## Looking for the biaxial strain in the (001) plane that gives AlCl3 (C2/m) the wanted strain normal to the plane

We want the strain normal to the plane of AlCl3 (C2/m) at 0.331 %, within 0.060 %, and need the biaxial strain in the (001) plane that gets us there. Method: PBE+D3(BJ), program: the unnamed code. The available settings are limited to -2.4, -1.2, +1.2 and +2.4 %, and the answer must be sought among these.

The first run, at +1.2 %, gives -0.299 %. The value so far is too low. Since a crystal that is stretched in a plane usually gets thinner across it, the next run uses -2.4 %, which gives 0.634 %.

Drawing a straight line through the last two points puts the target near -1.2 %. So next is -1.2 %: 0.316 %. That is within the tolerance, so the search stops here after three runs.